The aim is to find the share of Ta replaced by Hf at which the mean nearest-neighbour distance of TaC (rock salt) reaches 2.28 Å, within 0.01 Å. This is determined by calculations with PET-OMat-S in UPET. Runs can be carried out at 0, 33.3, 66.7 and 100 % and at no other settings.

An initial calculation at 100 % resulted in 2.32 Å. A value that was too high was obtained with the first run, which used an extreme setting. Settings on one side only are left to be tried. 33.3 % was run next and yielded 2.25 Å. From a straight line through the last two points, the target is expected at approximately 62 %, so the nearest available setting, 66.7 %, was used next, giving 2.28 Å. With this result inside the tolerance, the search was concluded after three runs.

The following table collects every run described in this section, ordered as they were made.

```
share replaced (%),mean nearest-neighbour distance (Å)
100,2.32
33.3,2.25
66.7,2.28
```